Reaching a target minimum direct gap for ZrGeO4 (I4_1/a) by adjusting the thickness of a film with (001) faces

Which thickness of a film with (001) faces gives ZrGeO4 (I4_1/a) a minimum direct gap of 3.978 eV? We accept any result within 0.004 eV. To find out, we run PBE calculations in VASP. Keep in mind how the structures were prepared. They were relaxed earlier with PBEsol. Keep in mind that only a few settings are available. They are 5.3, 7.9, 10.5 and 13.2 Å.

The first run is at 13.2 Å. It gives 3.988 eV. The first run sat at one end of the range of settings, and its result came out too high. That leaves settings on one side only. The next run, at 10.5 Å, gives 3.979 eV. The result is close enough to the target of 3.978 eV. We can stop the search now.